The target is a mean nearest-neighbour distance of 2.857 Å for V2Ge2Te5 (P-3m1). A deviation of up to 0.002 Å is acceptable. We change the shear strain between [1-100] and [11-20] and calculate with rVV10 in the unnamed plane-wave code. Keep in mind that only a few settings are available. They are 0, +1.5, +3 and +4.5 %.

The first run is at 0 %. It gives 2.867 Å. The first run sat at one end of the range of settings, and its result came out too high. That leaves settings on one side only. The next run, at +3 %, gives 2.852 Å. From the last two runs, a linear estimate gives about +2.0 %. The nearest available setting is +1.5 %. It yields 2.860 Å. Look at +1.5 % and +3 %. No other setting lies between them. The target of 2.857 Å falls between their results. But both results miss the tolerance. So the search ends with +1.5 % as the closest, at 2.860 Å. Drawing a straight line between the two results gives about +2.1 %.